# Finding the pressure that gives a target density for Ge2Pb5C3 (P3m1)

The aim is the pressure at which Ge2Pb5C3 (P3m1) has a density of 8.595 g/cm³ (tolerance 0.020 g/cm³). Runs were done with r2SCAN in VASP. There are no runs outside 0, 0.5, 1 and 1.5 GPa, so intermediate settings cannot be checked.

A first run at 0 GPa yields 8.443 g/cm³.

The last value is too low, and pressure raises the density. The next setting is therefore 0.5 GPa, with a result of 8.582 g/cm³.

That is close enough to 8.595 g/cm³ to be within the tolerance, so no further runs are needed.